We want the biaxial strain in the (010) plane at which the mean nearest-neighbour distance of PdSi (Pnma) comes to 2.4560 Å, give or take 0.0020 Å. Calculations with PET-OMat-S in UPET 0.3.1 should tell us. For this study, runs are limited to 0, +1.5, +3 and +4.5 %, with nothing in between.

We start at +3 % and get 2.4859 Å.

So far the result is too high. We know that stretching a crystal usually moves its atoms apart, so that points to +1.5 % as the next setting. It gives 2.4703 Å.

The straight line through the two most recent runs hits the target around +0.1 %. At 0 %, the nearest available setting, we get 2.4557 Å.

Good enough: it is inside the tolerance band around 2.4560 Å, so no further runs are needed.

The runs described above are gathered in the following table, listed in the order they were run.

\begin{tabular}{lr}
\hline
strain (\%) & mean nearest-neighbour distance (Å) \\
\hline
3 & 2.4859 \\
1.5 & 2.4703 \\
0 & 2.4557 \\
\hline
\end{tabular}